**Which pressure gives In2Cu2TeS3 (C2) the lattice parameter a we want**

So for In2Cu2TeS3 (C2), we're looking for the pressure where the lattice parameter a comes out at 12.5255 Å, within 0.0100 Å. The runs are PBEsol, done in GPAW. The choices are 0, 1, 2, 3 and 4 GPa. Those are the only settings we can run.

At 0 GPa, the result is 12.6888 Å. That's our starting point. So far the value is too high. We know that pressure usually shortens the lattice parameters. So the next setting is 2 GPa. It gives 12.5745 Å. A linear estimate from the last two runs says about 2.9 GPa. Closest available is 3 GPa. It gives 12.5230 Å. That is inside the tolerance. We end the search after three runs.